We looked for a minimum direct gap of 5.37 eV, within 0.10 eV, among 13 crystals that contain chlorine. One candidate at a time was calculated with rev-vdW-DF2 in VASP. Previous calculations give the formation energy of all candidates. They are summarised in the table that follows.

```
candidate          formation energy (eV/atom)
CaCl2 (R-3m)                           -2.588
ZnCl2 (CdI2 type)                      -1.239
MgZnCl4 (P-4m2)                        -1.610
HfCdCl6 (R-3m)                         -1.616
NbTl3P2Cl2 (Fmm2)                      -0.443
YbGeAsCl (R3m)                         -1.245
Co2I3Cl3 (Amm2)                        -0.599
AgBiTeCl2 (Cmcm)                       -0.591
WCl2O2 (Pmc2_1)                        -1.741
Mg2PCl (R3m)                           -0.907
MoCl6 (Im-3m)                          -0.866
CaSnCl4 (P4/nmm)                       -1.691
Tl2ICl (Amm2)                          -0.947
```

The search is guided by a trend seen in earlier results for crystals that contain chlorine. In these, a higher formation energy is mostly accompanied by a smaller minimum direct gap.

We started with AgBiTeCl2, which gave 1.59 eV. Since the value was below the target, we chose a crystal with a lower formation energy. The choice was WCl2O2, at -1.741 eV/atom, which gave 1.91 eV. The value was too low. The next candidate, CaCl2, has a lower formation energy of -2.588 eV/atom, and it gave 5.39 eV. It is therefore the crystal that was looked for. The search required three runs.